### Finding a crystal with a given maximum zone-centre phonon frequency without LO shift among crystals of four elements

We have 12 crystals of four elements. We want one with a maximum zone-centre phonon frequency without LO shift of 134.2 cm⁻¹, give or take 20.0 cm⁻¹. Each candidate is calculated separately with PET-MAD-S 1.6 in UPET 0.3.1.

Earlier calculations already give the volume per atom for each candidate. The table shows them.

| candidate | structure | volume per atom (Å³) |
|---|---|---|
| PdPtPbSb | P3m1 | 21.514 |
| LiScN2Cl2 | P2_1/c | 20.380 |
| AlGaBP3 | P3m1 | 17.407 |
| SnPbBr2F2 | P4mm | 22.044 |
| TiAlCuW | F-43m | 14.657 |
| Zn4CdTeSe4 | R3m | 24.931 |
| Lu6ZnGeC2 | P4/mmm | 20.211 |
| MgSnTeC | R3m | 24.733 |
| LiTlGeF6 | F-43m | 14.224 |
| Rb2CdPbI6 | P4/mmm | 46.613 |
| KSr2AsBr2 | P-6m2 | 34.017 |
| Sc3AgAs2Te2 | P-4m2 | 28.571 |

We can lean on earlier results for crystals of four elements. In those, the maximum zone-centre phonon frequency without LO shift is mostly lower where the volume per atom is larger. So we pick candidates with that in mind.

The first candidate is LiTlGeF6. Its maximum zone-centre phonon frequency without LO shift comes out at 580.9 cm⁻¹.

Above target. We go to SnPbBr2F2, with its larger volume per atom of 22.044 Å³, and get 267.0 cm⁻¹.

Fit a line through the two latest results. It suggests a volume per atom of roughly 25.352 Å³. Among the rest, Zn4CdTeSe4 is closest with 24.931 Å³. That gives 233.0 cm⁻¹.

A linear estimate from the last two points says the volume per atom should be about 33.320 Å³. The closest remaining candidate is KSr2AsBr2, with 34.017 Å³. Its result is 192.5 cm⁻¹.

The result is too high, so the next volume per atom should be larger. Rb2CdPbI6 has 46.613 Å³. It gives 134.0 cm⁻¹.

This is close enough to 134.2 cm⁻¹. So this crystal is the one we wanted.